We search 13 crystals that contain cobalt for a density of states near the Fermi level of 0.986 states/eV per atom, within 0.040 states/eV per atom, and calculate the density of states near the Fermi level for one candidate at a time with LDA in Quantum ESPRESSO. Before these calculations, we relax the crystal structures with PBE. We already know the mean atomic mass of all candidates, as the following table shows.

| candidate | mean atomic mass (u) |
|---|---|
| CoNiTe2 (P-3m1) | 93.21 |
| Co2Cu (I4/mmm) | 60.47 |
| Co5Ir (Amm2) | 81.15 |
| CoNiRuSi6 (Imm2) | 43.02 |
| VCo2Si6 (P-3m1) | 37.48 |
| AlCo2Ni (Pmmm) | 50.89 |
| CoPdPt (P3m1) | 120.14 |
| Co2Rh (Immm) | 73.59 |
| CoAuAs2 (P-3m1) | 101.44 |
| CoCu5Ag2 (P3m1) | 74.05 |
| MnCoPtRu (P4mm) | 102.51 |
| Co2Ir (I4/mmm) | 103.36 |
| FeCoB2 (Amm2) | 34.10 |

Among crystals that contain cobalt, a higher mean atomic mass mostly goes with a higher density of states near the Fermi level, according to earlier results. This guides which candidate I pick next.

1. Our first calculation treats Co2Ir and gives a density of states near the Fermi level of 1.433 states/eV per atom.
2. This is above the target, so we pick a crystal with a lower mean atomic mass next: Co2Rh, with a mean atomic mass of 73.59 u. It gives 1.455 states/eV per atom.
3. The rule of thumb fails for Co2Rh, whose result lies further from the target. Clearly the mean atomic mass does not tell the whole story, and the search goes on. With the result above the target, we turn to a lower mean atomic mass. The candidate VCo2Si6 has a mean atomic mass of 37.48 u and gives 0.394 states/eV per atom.
4. Drawing a straight line through the last two points, we find the target at a mean atomic mass of roughly 57.63 u. We choose Co2Cu, whose mean atomic mass of 60.47 u lies closest, and obtain 1.004 states/eV per atom.

This matches 0.986 states/eV per atom within the tolerance, so the search ends here after four runs.